The pressure at which MoB2 (P6/mmm) reaches a desired lattice parameter c

We look for the pressure that brings the lattice parameter c of MoB2 (P6/mmm) to 3.2926 Å, within 0.0030 Å, using PBE calculations in GPAW 26.7.0. Only the settings 0, 4, 8, 12 and 16 GPa are available for calculation.

We start at 16 GPa and obtain 3.2607 Å. So far the result is too low, and physics points the way: pressure usually shortens the lattice parameters. The search therefore tries 8 GPa and obtains 3.2929 Å. The value falls inside the tolerance around the target, which ends the search after two runs. Interpolating between the runs, exactly 3.2926 Å would fall at about 8.07 GPa.